Determination of the biaxial strain in the (001) plane at which Ga3AlN4 (P-43m) reaches a target volume per atom

This search determines the biaxial strain in the (001) plane that brings the volume per atom of Ga3AlN4 (P-43m) to 11.38 Å³, within 0.02 Å³. Calculations use r2SCAN+D3(BJ) and are performed in GPAW 26.7.0. Runs are available only at the following settings: -2, -1, 0, +1 and +2 %.

The initial calculation at 0 % yields 11.28 Å³.

As stretching a crystal usually gives it more volume, a value that is too low indicates on which side to continue. The next run uses +2 % and yields 11.46 Å³.

The last two results, joined by a straight line, put the target near +1.1 %. The run is made at +1 %, the closest available setting, and gives 11.37 Å³.

The result agrees with the target of 11.38 Å³ within the tolerance. The search is complete after three runs.